**Finding a crystal with a given ionisation energy among films that contain selenium**

We look for a crystal among 13 films that contain selenium whose ionisation energy is 5.87 eV, to within 0.07 eV. Candidates are calculated one by one with PBEsol in CP2K 2026.2. The atomic positions and cell shapes were taken from a prior relaxation with r2SCAN.

We already have the band gap of every candidate from earlier calculations. These values are:

| candidate | crystal structure | film | band gap (eV) |
|---|---|---|---|
| Al2Se3(010) | Cc | 10.0 Å | 1.729 |
| Zn3TeSeS(100) | Imm2 | 6.1 Å | 1.439 |
| KSeCN(010) | Pbcm | 16.7 Å | 3.607 |
| Pb6Te5Se(10-10) | P-3m1 | 11.7 Å | 0.461 |
| ZnSe(10-10) | P6_3mc | 6.9 Å | 1.571 |
| Cd2SeS(11-20) | R-3m | 3.9 Å | 1.031 |
| LuAgSe2(001) | P2_12_12_1 | 13.4 Å | 1.304 |
| SnPb2Se3(11-20) | P-3m1 | 8.6 Å | 0.774 |
| LaCuSeO(100) | P4/nmm | 4.0 Å | 1.147 |
| Zn3SeS2(11-20) | P3m1 | 3.9 Å | 2.714 |
| Zn4SeS3(11-20) | P3m1 | 7.7 Å | 2.444 |
| SnPbTeSe(11-20) | R3m | 4.4 Å | 1.075 |
| Mg3SnPb2Se6(010) | C2/m | 12.4 Å | 0.743 |

We rely on a trend seen in earlier results for films that contain selenium. Those with a larger band gap mostly have a higher ionisation energy.

1. We start with Zn3TeSeS(100). Its ionisation energy is 5.23 eV.
2. Too low. Moving to a larger band gap, the search takes Zn4SeS3(11-20), at 2.444 eV, which returns 6.08 eV.
3. The value is too high, which points to a smaller band gap. The next choice, Al2Se3(010) at 1.729 eV, yields 5.86 eV.

That matches the target of 5.87 eV, so this crystal is the one sought.